I sought, among 10 crystals of space group Pm-3m, a crystal with a density of 4.00 g/cm³ within 0.10 g/cm³. The density was computed with RPBE in VASP 6.6.1, one candidate at a time. The following table shows the mean atomic mass for each candidate, known in advance.

| candidate | mean atomic mass (u) |
|---|---|
| Ti3AlC | 36.5 |
| Y | 88.9 |
| W | 183.8 |
| Al | 27.0 |
| In | 114.8 |
| Cu | 63.5 |
| V | 50.9 |
| Zn | 65.4 |
| Ga | 69.7 |
| Nb | 92.9 |

In earlier results for crystals of space group Pm-3m, the mean atomic mass and the density have mostly risen together, a higher mean atomic mass going with a higher density. I follow this trend in picking the next candidate.

I began with V, for which the density comes out as 5.60 g/cm³. Since the value exceeds the target, the next candidate should have a lower mean atomic mass. I chose Ti3AlC (36.5 u) and obtained 4.07 g/cm³. I stop here, since this crystal meets the target of 4.00 g/cm³.